This search looks for the share of Pb replaced by Ge at which Pb4TeSe2S (single layer) reaches a mean nearest-neighbour distance of 2.5315 Å, within 0.0100 Å. I ran the calculations with PBE in GPAW 26.7.0. The available settings are limited to 0, 25, 50, 75 and 100 %, and I have no runs at any other value.

I began with a run at 0 %, which gave 2.8255 Å. I started at the end of the available range and got a value that was too high. That leaves only the settings on one side, and I continued with 50 %, which gave 2.6475 Å. A straight line through the last two runs reaches the target at about 83 %. The nearest available setting is 75 %, which gave 2.5900 Å. I continued in the same direction to 100 %, since the previous step had not gone far enough. It gave 2.5315 Å. The result lies within the tolerance of the target, so no further runs are needed.